Among 8 crystals that contain sulfur, a crystal with a formation energy of -0.429 eV/atom within 0.020 eV/atom is sought. The formation energy is obtained for one candidate after another from PBEsol calculations in the unnamed code. The mean atomic mass of each candidate is already known and is listed below.

```
candidate          mean atomic mass (u)
TiCdCu2S4 (I-42m)                    52
GeBi2Te2S2 (Imm2)                   116
AgGaS2 (R-3m)                        60
CdCu2SiS4 (Aem2)                     49
Bi2SeS2 (Pnma)                      112
CdS (P3_121)                         72
CsAg3S2 (C2/m)                       87
Hg4TeSe2S (P3m1)                    140
```

Previous results for crystals that contain sulfur suggest that a higher mean atomic mass is mostly accompanied by a higher formation energy. The next candidate is chosen on this basis. A first calculation, for TiCdCu2S4, gives -0.730 eV/atom. With the result too low, a candidate with a higher mean atomic mass is selected, namely Bi2SeS2 at 112 u. It yields -0.393 eV/atom. Since the result exceeds the target, the next candidate should have a lower mean atomic mass. This is CdS (72 u), which gives -0.556 eV/atom. To raise the result, the next crystal has a higher mean atomic mass: CsAg3S2, at 87 u. Its calculation gives -0.422 eV/atom. This crystal matches the target of -0.429 eV/atom within the tolerance. The search ends after four runs.